## The mean nearest-neighbour distance of MgO (rock salt) as a function of share of Mg replaced by Ba

Using LAMMPS with rigid-ion Morse, we search for the share of Mg replaced by Ba giving MgO (rock salt) a mean nearest-neighbour distance of 2.6535 Å, within 0.0300 Å. Any run has to use one of 0, 25, 50, 75 and 100 %.

At 0 %, the first result is 2.1201 Å. Because the first run already sat at one end of the range and came out too low, the search can only move to one side. With 25 %, the result is 2.3702 Å. The linear estimate from the last two runs is about 53 %. At 50 %, the nearest setting available, the result is 2.5435 Å. Next, a linear estimate: about 66 %. The nearest available setting is 75 %, and it gives 2.6633 Å. This lies within the tolerance of the target, so the search ends after four runs.